## Search among crystals that contain copper for a target mean nearest-neighbour distance

Which of 10 crystals that contain copper has a mean nearest-neighbour distance of 2.68 Å, within 0.03 Å? Candidates are calculated one by one, using PBEsol in VASP 6.6.1.

Each candidate's mean atomic mass is known in advance, as shown here.

| candidate | mean atomic mass (u) |
|---|---|
| In2CuO4 (I4/mmm) | 51 |
| GaInCu2O4 (P-3m1) | 47 |
| CdCuAgGeTe4 (C2) | 108 |
| Cu3Pd3Sn2 (P-6m2) | 93 |
| LaCu3S3 (R-3) | 61 |
| Cu2PF (P-4m2) | 44 |
| ZrTiCu2 (Amm2) | 67 |
| CuSnO2 (Imma) | 54 |
| NbCu3Te3Se (R3m) | 93 |
| InCuAgPd (P3m1) | 98 |

Among crystals that contain copper, a higher mean atomic mass has generally gone with a larger mean nearest-neighbour distance in earlier results, and the search is steered accordingly.

First candidate: In2CuO4, giving a mean nearest-neighbour distance of 2.06 Å.

This is below the target, so a crystal with a higher mean atomic mass was chosen next: InCuAgPd, whose mean atomic mass is 98 u. It gives 2.68 Å.

The search is complete after two runs: InCuAgPd, with a value of 2.68 Å.